Among 11 crystals of space group Pm that contain silicon, one with a volume per atom of 12.79 Å³ is wanted. Results within 0.10 Å³ count as a match. The volume per atom comes from PBEsol calculations in the unnamed plane-wave code, done for one candidate after another.

Each candidate has a known mean atomic mass. These values are given below.

| candidate | mean atomic mass (u) |
|---|---|
| Zr2HfSi3N8 | 40 |
| Ni4Ir4Si5Ge3 | 85 |
| Ti3V2WSi2 | 61 |
| Ni3PdSiGe3 | 66 |
| Pd7PtSi4Ge4 | 84 |
| NiPt3Si4 | 95 |
| Ti4CoNi3Si4 | 45 |
| Pd5Pt3Si4Ge4 | 95 |
| PdPt3Si2Ge2 | 112 |
| Si2GeSnO8 | 31 |
| Pd3PtSi2Ge2 | 89 |

The choice of candidate follows earlier results. For crystals of space group Pm that contain silicon, the mean atomic mass and the volume per atom mostly rise together. For the first run, I chose Ni4Ir4Si5Ge3. Its calculated volume per atom is 13.55 Å³. Since the value is too high, the search moves to a lower mean atomic mass. The next candidate is Ni3PdSiGe3, with 66 u. It gives 13.49 Å³. The last result is above the target. So I looked for a lower mean atomic mass. Ti4CoNi3Si4 has a mean atomic mass of 45 u and gives 12.75 Å³. The result lies within the tolerance. This crystal is the answer, found after three runs.